Candidates: 11 crystals that contain tellurium. Target: a band gap of 0.75 eV, within 0.05 eV. Method PBE, code CP2K, one candidate per run.

Earlier calculations give the formation energy of each candidate:

```
candidate   structure  formation energy (eV/atom)
KYTeS             R3m                      -1.667
Pb5TeS4          C2/m                      -0.526
Ca2YInTe5        P2_1                      -1.224
Cd3HgTe3Se         Cm                      -0.401
HgPb2TeS2        I4mm                      -0.225
Mn2TeS           R-3m                      -0.343
SnPb6Te7          R-3                      -0.396
Mg2TeS           R-3m                      -0.997
Na8TeSeO10         P1                      -1.349
K2LaScTe4        C2/m                      -1.381
TiWSnTe6           Cm                      -0.227
```

Earlier results for crystals that contain tellurium show that those with a higher formation energy mostly have a smaller band gap. This guides the choice.

The search starts with KYTeS, which gives 1.29 eV. The result exceeds the target. Next is a crystal with a higher formation energy, Ca2YInTe5 (-1.224 eV/atom), which gives 0.78 eV. The target value 0.75 eV is met by this crystal, and the search stops.